For CdS (wurtzite), runs with MACE-MPA-0 in MACE search for the biaxial strain in the (10-10) plane that brings the mean nearest-neighbour distance to 2.574 Å, within 0.001 Å. Runs are possible only at -2, -1, 0, +1 and +2 %.

Starting at +1 % yields 2.577 Å. It is known that stretching a crystal usually moves its atoms apart. With the current value too high, that points to −1 %, and the run there gives 2.566 Å. Drawing a straight line through the last two points puts the target near +0.5 %, so 0 % comes next and gives 2.574 Å. This falls within the tolerance, so the search for 2.574 Å ends with three runs.

Each run named in the text is listed here, earliest first.

| strain (%) | mean nearest-neighbour distance (Å) |
|---|---|
| 1 | 2.577 |
| −1 | 2.566 |
| 0 | 2.574 |